For TaSnS4 (single layer), the question was at which biaxial strain in its plane its mean nearest-neighbour distance would equal 2.506 Å, within 0.001 Å. It was answered with PBE calculations run in Quantum ESPRESSO. The calculations could be set up only at the following settings: 0, +1, +2 and +3 %.

The first calculation was done at 0 % and gave 2.498 Å. The last value was too low. The next setting, +1 %, was taken from the side indicated by the fact that stretching a crystal usually moves its atoms apart, and the run gave 2.502 Å. A linear estimate from the last two runs put the target at about +2.0 %, so the next run was at +2 %, the closest setting available. It gave 2.506 Å. The result matched the target of 2.506 Å within the tolerance, and no further runs were made.

All runs described above are listed below in the order in which they were carried out.

```
strain (%)  mean nearest-neighbour distance (Å)
0                                         2.498
1                                         2.502
2                                         2.506
```